We calculate the Young's modulus of 14 crystals that contain gallium one after another, with PBE in VASP, until one lands within 10.00 GPa of 126.86 GPa.

The table lists the formation energy of every candidate, taken from earlier calculations.

```
candidate            formation energy (eV/atom)
Al2GaP3 (P3m1)                           -0.560
AlGa2As2P (I-4m2)                        -0.410
Al2Ga2SbAs2P (Amm2)                      -0.328
AlGaSe3 (Cc)                             -0.711
LiSc2Ga2 (P4/mbm)                        -0.454
GaBi3Br3 (Pm-3m)                         -0.232
AlGaIn2AsP3 (Pmm2)                       -0.337
GaIr2Sb (P-6m2)                          -0.227
YScAlGaN4 (P2/m)                         -0.995
Sc2GaInN4 (Cmmm)                         -0.806
Ga3InSb2As2 (Amm2)                       -0.191
Sc2AlGaN4 (P-1)                          -1.173
Al3GaH12 (R-3m)                           0.060
BaLaGaO4 (I4mm)                          -2.628
```

Among crystals that contain gallium, earlier results show that a higher formation energy mostly goes with a lower Young's modulus. This guides the choice.

1. The search begins with Sc2GaInN4, whose Young's modulus is 287.29 GPa.
2. That is too high, so the next candidate has a higher formation energy: Al3GaH12, at 0.060 eV/atom. It gives 70.83 GPa.
3. A linear estimate points to a formation energy of roughly -0.164 eV/atom. The closest remaining candidate is Ga3InSb2As2, with -0.191 eV/atom. It yields 71.88 GPa.
4. That is too low, so the next candidate has a lower formation energy: Al2GaP3, at -0.560 eV/atom. It gives 121.00 GPa.

This crystal is the one the search looks for, and the search ends after four runs.